Searching over the strain along [100] under uniaxial stress for a wanted transverse strain of In2CdTe2Se2 (C2)

At which strain along [100] under uniaxial stress does the transverse strain of In2CdTe2Se2 (C2) reach 0.4 %, within 0.1 %? We answer this with calculations using SevenNet-l3i5 in SevenNet. Settings in between cannot be run. The allowed settings are -3, -1.5, +1.5 and +3 %.

The first run is at +3 %. It gives -0.7 %. Our value is too low. It is known that a crystal that is stretched in one direction usually shrinks across it. This points to -1.5 % as the next setting. With -1.5 %, the value is 0.4 %. The tolerance is met. The search took two runs in total.